Worked example: which of the crystals of space group Pmmm has the wanted longitudinal speed of sound

There are 11 candidates, all of them crystals of space group Pmmm. We want one with a longitudinal speed of sound of 3.078 km/s, accurate to 0.200 km/s. The calculations use PET-MAD-S 1.6, run in UPET 0.3.1.

The table lists the volume per atom of each candidate. These values come from earlier calculations.

| candidate | volume per atom (Å³) |
|---|---|
| CdHg2SnSe4 | 24.3 |
| ZrVSi2 | 15.5 |
| Ta3Al5 | 16.0 |
| ZrTi2VC4 | 10.6 |
| TiTaSi2 | 15.0 |
| TiVSi2 | 13.6 |
| Y2ScInN4 | 13.4 |
| TiNbSi2 | 15.1 |
| NbVSiGe | 15.1 |
| CsSnI2Br | 43.8 |
| CdHg2SnTe4 | 29.3 |

Among crystals of space group Pmmm, a larger volume per atom mostly goes with a lower longitudinal speed of sound. This is known from earlier results. It helps us choose the next candidate.

A first calculation for ZrTi2VC4 yields a longitudinal speed of sound of 9.075 km/s.

Too high. Next comes CdHg2SnTe4, with a larger volume per atom of 29.3 Å³. It yields 3.010 km/s.

This is within the tolerance. So this crystal is the one we were looking for.